Searching crystals of two elements for a given band gap

Which of 12 crystals of two elements has a band gap of 1.2 eV, within 0.1 eV? To answer this, the candidates are calculated one at a time with RPBE in GPAW. The table below lists the mean nearest-neighbour distance of each candidate. These values come from earlier calculations.

| candidate | structure | mean nearest-neighbour distance (Å) |
|---|---|---|
| AlAs | zinc blende | 2.5021 |
| BP | wurtzite | 1.9767 |
| LaPb3 | Cu3Au type | 3.5564 |
| Si7Ge | Amm2 | 2.3895 |
| PdIr | WC type | 2.7563 |
| HfN | rock salt | 2.2872 |
| SiC | zinc blende | 1.9090 |
| LaP | rock salt | 3.0510 |
| Si3Sn | P-4m2 | 2.4722 |
| Si7Sn | Amm2 | 2.4118 |
| Si3Ge | Fmm2 | 2.3990 |
| AlN | wurtzite | 1.9177 |

The choice is guided by earlier results. For crystals of two elements, those with a larger mean nearest-neighbour distance mostly show a smaller band gap. The search begins with Si7Sn, which gives 0.3 eV. Since this is too low, BP is chosen next. Its mean nearest-neighbour distance, 1.9767 Å, is smaller. It gives 1.2 eV. The value is close enough to 1.2 eV. This crystal is therefore the answer.